## Searching among crystals of three elements for a prescribed maximum zone-centre phonon frequency without LO shift

Among 10 crystals of three elements, a crystal with a maximum zone-centre phonon frequency without LO shift of 511.7 cm⁻¹ within 10.0 cm⁻¹ is sought. The candidates are calculated one after another with PET-OMat-S in UPET 0.3.1.

Earlier calculations provide the mean nearest-neighbour distance for each candidate, as summarized below.

| candidate | structure | mean nearest-neighbour distance (Å) |
|---|---|---|
| TaMnB2 | Amm2 | 2.051 |
| Fe3Pt2Re3 | Amm2 | 2.571 |
| MnMoP2 | P-3m1 | 2.356 |
| Zr2Hf3N5 | I4/mmm | 2.255 |
| VCo2N3 | P-3m1 | 2.018 |
| Ti2Ga6C | Fm-3m | 2.320 |
| BaZn2B2 | I4/mmm | 2.431 |
| BeInP | P4/nmm | 2.501 |
| Mn3Zn2Tl | P4/mmm | 2.689 |
| TaCoCu | Cmcm | 2.513 |

Earlier results for crystals of three elements show that those with a larger mean nearest-neighbour distance mostly have a lower maximum zone-centre phonon frequency without LO shift. This trend was used to guide the choice of candidates.

1. Calculation of VCo2N3 as the first candidate yields 527.1 cm⁻¹.
2. The result lies above the target. Accordingly, TaMnB2, whose mean nearest-neighbour distance of 2.051 Å is larger, is calculated next and gives 765.5 cm⁻¹.
3. Against the expected trend, TaMnB2 gives a value further from the target. Evidently the mean nearest-neighbour distance is not the sole factor, and further candidates are examined. To lower the result, a crystal with a larger mean nearest-neighbour distance is selected: MnMoP2 (2.356 Å). Its calculation yields 443.4 cm⁻¹.
4. Linear estimation based on the previous two results points to a mean nearest-neighbour distance of about 2.291 Å. Accordingly, Ti2Ga6C, with 2.320 Å, is calculated next, giving 287.6 cm⁻¹.
5. The rule of thumb is not borne out by Ti2Ga6C, whose result lies further from the target. Factors other than the mean nearest-neighbour distance are evidently involved, and further candidates are calculated. To raise the result, a crystal with a smaller mean nearest-neighbour distance is selected: Zr2Hf3N5 (2.255 Å). Its calculation yields 510.4 cm⁻¹.

This crystal is therefore the one that was sought, and the search was concluded after five runs.